Searching crystals of four elements for a target formation energy

Target: a formation energy of −1.6994 eV/atom ± 0.0900 eV/atom, sought among 13 crystals of four elements. Each candidate is a separate PBE calculation in the unnamed code. Earlier calculations give the following values of mean nearest-neighbour distance for the candidates:

```
candidate    structure  mean nearest-neighbour distance (Å)
NbCu3Se3S          R3m                                 2.38
Ce2SiSnO8        I-4m2                                 1.89
Zr2Pb2I3N3        Pmm2                                 2.57
Zn6Te3Se2S        P31m                                 2.48
Li2CdGeSe4       I-42m                                 2.47
Ni2Pd2Si3Ge         Pm                                 2.38
Rb2HfI3Cl3        Fmm2                                 2.92
Ba3SrZr4O12      Im-3m                                 2.28
InAgAuPd          R-3m                                 2.85
ZnInTlO4           R3m                                 2.10
Mg2Pb2TeSe3       P3m1                                 2.76
ScBS2O              Cc                                 1.71
Ba2FeMoO6        Fm-3m                                 2.16
```

For crystals of four elements, earlier results link a larger mean nearest-neighbour distance to a higher formation energy in most cases, so candidates were chosen with this in mind. The first candidate is Zr2Pb2I3N3, with a formation energy of −0.3432 eV/atom. With the result too high, the next choice is ZnInTlO4, which has a smaller mean nearest-neighbour distance (2.10 Å). The calculation gives −1.1325 eV/atom. Draw a straight line through the last two results. It reaches the target near a mean nearest-neighbour distance of 1.76 Å. The closest remaining candidate is ScBS2O (1.71 Å), and it gives −1.7139 eV/atom. The search ends with this crystal, whose result is within the tolerance.